Setting the Fermi velocity of CoNiO2 (R-3m) by biaxial strain in the (11-20) plane

At what biaxial strain in the (11-20) plane does the Fermi velocity of CoNiO2 (R-3m) reach 1.322 ×10⁵ m/s, within 0.002 ×10⁵ m/s? We answer this with PBE calculations in GPAW. Calculations can only be run at the following settings: -2.4, -1.2, 0, +1.2 and +2.4 %.

The run at -2.4 % comes out at 1.150 ×10⁵ m/s. Starting from an extreme setting gave a value below the target. That leaves only the settings on one side, and -1.2 % comes next, at 1.219 ×10⁵ m/s. Since the last step did not go far enough, we went on to +1.2 %. It gives 1.321 ×10⁵ m/s. That is within the tolerance of the target, so the search stops here.

The runs described above are listed below in the order in which they were carried out.

```json
[
  {"strain (%)": -2.4, "mean Fermi velocity (×10⁵ m/s)": 1.150},
  {"strain (%)": -1.2, "mean Fermi velocity (×10⁵ m/s)": 1.219},
  {"strain (%)": 1.2, "mean Fermi velocity (×10⁵ m/s)": 1.321}
]
```